**Biaxial strain in the (0001) plane as a control parameter for the mean nearest-neighbour distance of ScGe2BiTe5 (P3m1)**

For ScGe2BiTe5 (P3m1), the biaxial strain in the (0001) plane is sought at which the mean nearest-neighbour distance comes to 2.930 Å, with a tolerance of 0.002 Å. Each run is an r2SCAN+rVV10 calculation in VASP. Calculations are available only at -3, -2, -1 and 0 %.

At 0 %, the starting point, the value is 2.942 Å.

So far the value is too high. It is known that stretching a crystal usually moves its atoms apart. The next run accordingly used -1 % and obtained 2.931 Å.

This satisfies the tolerance around the target 2.930 Å, and the search concludes after two runs.